This search concerns NbC (rock salt): which biaxial strain in the (111) plane gives a mean nearest-neighbour distance of 2.204 Å, within 0.003 Å? Each run is a PBE calculation in GPAW. The settings available for the runs are -4.5, -3, -1.5 and 0 %, and no others.

At 0 %, the first result is 2.239 Å. Our value is too high, and stretching a crystal usually moves its atoms apart. The search therefore moves to −3 %, where we get 2.212 Å. The linear estimate from the last two runs puts the target near −3.9 %. We run at −4.5 %, the closest setting available, and get 2.199 Å. The target of 2.204 Å lies between the results for −4.5 % and −3 %, which are neighbouring settings, but neither result is within the tolerance. The closest is −4.5 %, with 2.199 Å. A straight line between the two results reaches the target at about −3.9 %.